At which share of Ge replaced by C does the lattice parameter c of SiGe (Ama2) come to 7.54 Å, within 0.06 Å? Calculations with PBE, run in GPAW 26.7.0, are used to answer this. Runs are restricted to the settings 0, 25, 50, 75 and 100 %.

The first run is made at 100 %. Result: 6.80 Å. An extreme setting was used first and produced a result below the target. Only one side of the range is left to search. 50 % gave 7.23 Å. The last two runs, joined by a straight line, point to about 14 %. At 25 %, the nearest available, 7.57 Å is obtained. This is close enough to the target. The search was completed in three runs.

For reference, the runs are tabulated below in the order in which they were made.

```
share replaced (%)  c (Å)
100                  6.80
50                   7.23
25                   7.57
```